Looking for the pressure that gives Pt (fcc) the wanted mean nearest-neighbour distance

Task: tune the pressure until Pt (fcc) has a mean nearest-neighbour distance of 2.791 Å, within 0.001 Å. All runs are MACE-MPA-0 in MACE. The available settings are limited to 0, 1.5, 3, 4.5 and 6 GPa, and the answer must be sought among these.

Starting point 0 GPa, result 2.812 Å. The value so far is too high. Since pressure usually brings the atoms closer together, the next run uses 3 GPa, which gives 2.801 Å. Going by a linear estimate, about 5.7 GPa. The nearest setting is 6 GPa, giving 2.791 Å. This falls within the tolerance of the target, and the search ends after three runs.